The task is to find which of 8 crystals of space group I422 has a minimum direct gap of 1.9 eV, within 0.1 eV. The minimum direct gap is calculated for one candidate at a time with PBEsol in VASP 6.6.1.

The table below collects the mean nearest-neighbour distance of all candidates, as obtained in earlier calculations.

| candidate | mean nearest-neighbour distance (Å) |
|---|---|
| Sr2Hf2TeO5 | 2.33 |
| KNaAl2Te4 | 2.84 |
| BaAl2Te4 | 2.77 |
| NaAgB2S4 | 2.12 |
| NaAgB2Se4 | 2.26 |
| CsKH2F4 | 1.60 |
| Al2PbTe4 | 2.75 |
| SrAl2Te4 | 2.75 |

The choice of candidate follows a trend from earlier results for crystals of space group I422: where the mean nearest-neighbour distance is larger, the minimum direct gap is mostly smaller. The first candidate is Al2PbTe4, with a minimum direct gap of 0.9 eV. Too low. The next candidate, Sr2Hf2TeO5, has a smaller mean nearest-neighbour distance of 2.33 Å and gives 1.7 eV. The linear estimate from the last two results is a mean nearest-neighbour distance of about 2.23 Å. The closest remaining candidate is NaAgB2Se4, with 2.26 Å. It gives 1.0 eV. The rule of thumb fails for NaAgB2Se4, whose result is further from the target. Other factors besides mean nearest-neighbour distance play a part, and the search continues. With the value too low, NaAgB2S4 follows, with a smaller mean nearest-neighbour distance of 2.12 Å. It yields 1.9 eV. The result is close enough to the target, and the search stops at this crystal.